Using CP2K with LDA, runs for SiGe (zinc blende) at different values of pressure are made until the density comes within 0.005 g/cm³ of 4.085 g/cm³. We can run at 0, 0.5, 1, 1.5 and 2 GPa, with nothing in between.

The search starts at 1 GPa, which gives 4.109 g/cm³.
With the value too high and the fact that pressure raises the density, 0.5 GPa is the next setting to run. It yields 4.085 g/cm³.
This meets the tolerance. Search finished.